# Choice of strain along [001] under uniaxial stress for a required effective hole mass in Na2MoO4 (spinel)

This memo tracks a search on Na2MoO4 (spinel). The strain along [001] under uniaxial stress is varied until the effective hole mass is 7.323 mₑ within 0.050 mₑ. All runs use PBEsol in the unnamed code. The run grid is fixed at -1, -0.5, 0 and +0.5 %. Points between these settings cannot be run.

At 0 %, the first calculation gives 6.270 mₑ.

The result falls short. A second setting is needed to see the slope. At -1 % we get 7.295 mₑ. This is within the tolerance. The search ends after two runs.